The volume per atom of Zn5Te3Se2 (R3m) depends on the biaxial strain in the (0001) plane. Target: 25.38 Å³, tolerance 0.05 Å³. Each run is a Stillinger-Weber calculation in LAMMPS. Runs are possible at -3.6, -2.4, -1.2 and 0 % only.

First run, at 0 %: 26.08 Å³. It is known that stretching a crystal usually gives it more volume. The value is too high, so -1.2 % is the next setting. It gives 25.74 Å³. The last two points, joined by a straight line, hit the target near -2.5 %. Next run: -2.4 %. Result: 25.41 Å³. The result is close enough to 25.38 Å³. The search ends here, after three runs.